# How the biaxial strain in the (100) plane can bring TiSnPb2O6 (Pmm2) to a wanted band gap

This part of the report searches for the biaxial strain in the (100) plane that gives TiSnPb2O6 (Pmm2) a band gap of 1.783 eV, within 0.010 eV, based on calculations with PBE in VASP. Only the settings -1.5, -0.75, 0, +0.75 and +1.5 % were available for the runs.

I started with a run at −0.75 %, which gives 1.952 eV.

Since the value is too high and a single run cannot tell which direction to move in, a second run at +0.75 % was needed, and it gives 1.836 eV.

A straight line through the last two runs reaches the target at about +1.44 %, so the next run was made at the nearest available setting, +1.5 %, which gives 1.778 eV.

Since this result lies within the tolerance, the search was complete after three runs.